The question was at which biaxial strain in the (110) plane the volume per atom of TaW3 (Pm-3n) comes to 16.44 Å³, within 0.03 Å³. We answered it with LDA calculations in SIESTA. The accessible settings are restricted to -2, -1, 0, +1 and +2 %.

The first run, at 0 %, gave 16.14 Å³. So far the result is too low. It is known that stretching a crystal usually gives it more volume. The search therefore moves to +2 %. There the value is 16.44 Å³. This meets the tolerance. In total, the search required two runs.